**Search over biaxial strain in the (001) plane for a target volume per atom of ZnCdO2 (Cm)**

At which biaxial strain in the (001) plane does the volume per atom of ZnCdO2 (Cm) come to 14.48 Å³, within 0.04 Å³? I used MACE-MPA-0 calculations in MACE 0.3.16 to find out. Calculations are possible at -4.5, -3, -1.5 and 0 % only, and at no other setting.

I started at -1.5 %, which gives 14.38 Å³.

The current value is too low. From physics, stretching a crystal usually gives it more volume. The next setting is therefore 0 %, and there the value is 14.56 Å³.

Between the adjacent settings -1.5 % and 0 %, the results bracket 14.48 Å³, but both miss it by more than the tolerance. The closest is 0 %, which gives 14.56 Å³. Interpolating linearly, I would expect 14.48 Å³ at about -0.7 %.